### Mean nearest-neighbour distance of MoC (WC type) as a function of thickness of a film with (11-20) faces

PET-OMat-S calculations with UPET locate the thickness of a film with (11-20) faces giving MoC (WC type) a mean nearest-neighbour distance of 2.070 Å (tolerance 0.002 Å). Calculations are available only at 4.3, 5.8, 7.2 and 8.7 Å.

Starting at 8.7 Å gives 2.120 Å. An end setting was tried first, and its result exceeded the target. Settings on one side are left, so 7.2 Å is run next, yielding 2.110 Å. Continuing beyond the last setting to 5.8 Å gives 2.083 Å. The direction is right, the step too small. At 4.3 Å, further on, the result is 2.071 Å. This is within tolerance of the target, and no further runs are needed.